# Looking through crystals of space group Pmmm for a suitable Young's modulus

Using MACE 0.3.16 with MACE-MPA-0, the Young's modulus is calculated for one candidate at a time, to find which of 9 crystals of space group Pmmm has a value of 81.16 GPa, within 7.00 GPa.

For each candidate, the volume per atom has been calculated before, and the values are given in the table below.

```
candidate	volume per atom (Å³)
Fe3Ni8Pt	11.642
Ni2RuMo	12.914
KNaTaNbO6	12.982
Al7Co	15.085
Mg3SiTe	26.964
Hf3VN4	11.132
HfGeO4	11.356
Zn2NiPt	13.470
TaInB4	10.239
```

Earlier results for crystals of space group Pmmm show that those with a larger volume per atom mostly have a lower value of the Young's modulus. This was used to guide the choice of candidates.

The first candidate is Hf3VN4, and its Young's modulus comes out as 314.26 GPa. This is too high, so the next candidate has a larger volume per atom: Mg3SiTe, with 26.964 Å³. It gives 37.04 GPa. Since the result is below the target, a crystal with a smaller volume per atom is chosen next. This is Al7Co, whose volume per atom is 15.085 Å³, and it gives 81.84 GPa. Since this lies within the tolerance, this crystal is the one being searched for.